# A search by maximum zone-centre phonon frequency without LO shift among crystals of space group P4/mmm that contain ruthenium

Calculations with PBEsol in the unnamed code, one candidate at a time, should find which of 9 crystals of space group P4/mmm that contain ruthenium has a maximum zone-centre phonon frequency without LO shift of 159.32 cm⁻¹ within 7.00 cm⁻¹. The following table collects the bulk modulus of the candidates, as earlier calculations give it.

```
candidate    bulk modulus (GPa)
TaRu                     272.69
Ba2TiRuO6                185.97
Ti5Ru4W                  227.59
Al2CoRu                  202.99
Ta3Ru2W                  269.00
Ta3GaRu2                 207.35
NiRu                     287.18
Ta3AlRu2                 202.42
Al5Ni2PtRu2              194.21
```

The choice follows a trend from earlier results for crystals of space group P4/mmm that contain ruthenium: those with a higher bulk modulus mostly have a lower maximum zone-centre phonon frequency without LO shift. Starting with Ba2TiRuO6, we find a maximum zone-centre phonon frequency without LO shift of 659.17 cm⁻¹. Too high, so we pick a crystal with a higher bulk modulus, namely TaRu at 272.69 GPa. It yields 156.32 cm⁻¹. That matches the target of 159.32 cm⁻¹, and the search stops after two runs.